Here, LDA calculations in VASP locate the strain along [010] under uniaxial stress that gives Cu3Ag3Sn2 (Pm) a volume per atom of 15.527 Å³ to within 0.003 Å³. Only the settings -1.5, -0.75, 0, +0.75 and +1.5 % are available for this search.

A first run at 0 % returns 15.552 Å³. The value so far is too high. Since stretching a crystal usually gives it more volume, the search moves to -1.5 %, which gives 15.528 Å³. This meets the target: -1.5 % gives 15.528 Å³, after two runs.